## Finding the pressure that gives AlGaAu2S4 (I-4) a chosen minimum direct gap

Task: find the pressure that brings the minimum direct gap of AlGaAu2S4 (I-4) to 1.42 eV. The result may deviate by 0.02 eV. We compute with GLLB-SC in GPAW 26.7.0. The crystal structures were relaxed beforehand with PBE. The available settings are 0, 1.5, 3, 4.5 and 6 GPa. No others can be used.

The first run is at 0 GPa. It gives 1.16 eV. An extreme setting was tried first. The value there is too low. Only one direction is left open. Setting 3 GPa is run next. It yields 1.34 eV. From the last two runs, a straight line gives about 4.3 GPa. We take 4.5 GPa, the nearest setting. It returns 1.42 eV. The result is close enough to 1.42 eV. No further run is needed.